At which pressure does MgZn2O3 (P3m1) have a minimum direct gap of 2.99 eV, within 0.01 eV? This is determined with HSE06@PBE calculations in GPAW. All structures had been relaxed with PBE before these calculations. Calculations can be set up at 0, 2, 4 and 6 GPa and at no other settings.

At 0 GPa, the result is 2.95 eV. The opening run at the end of the available range fell short of the target. With one side excluded, 2 GPa is tried next. It gives 3.00 eV. That meets the target within the tolerance. The search stops here after two runs. Between the runs, interpolation gives about 1.60 GPa for exactly 2.99 eV.